The task is to identify which of 9 crystals of space group R-3m has a Debye temperature within 20 K of 454 K, calculating the Debye temperature with MACE-MPA-0 in MACE 0.3.16 for one candidate at a time.

Already available is the mean atomic mass of every candidate, as shown below.

```
candidate   mean atomic mass (u)
Zr3Hf2C5                      69
Co2Cu3                        62
Y4GaAgHg2                    117
Fe2Ni3                        58
SrGe2PbO6                     54
AgW3                         165
Mg3ZnSi2O8                    23
Zr2TiNb2N5                    49
Hf5C4N                        95
```

Among crystals of space group R-3m, a higher mean atomic mass has mostly gone with a lower Debye temperature in earlier results, and the search uses this as a guide.

We start with AgW3: 270 K. Too low. Next is Y4GaAgHg2, whose mean atomic mass is lower at 117 u. Result: 203 K. Contrary to the rule of thumb, Y4GaAgHg2 lies further from the target than the previous candidate. The mean atomic mass evidently does not decide the outcome alone, and the search goes on. Since the value is below the target, the next candidate has a lower mean atomic mass: Fe2Ni3 at 58 u, giving 445 K. This value matches the target of 454 K within the tolerance, so the search ends with this crystal.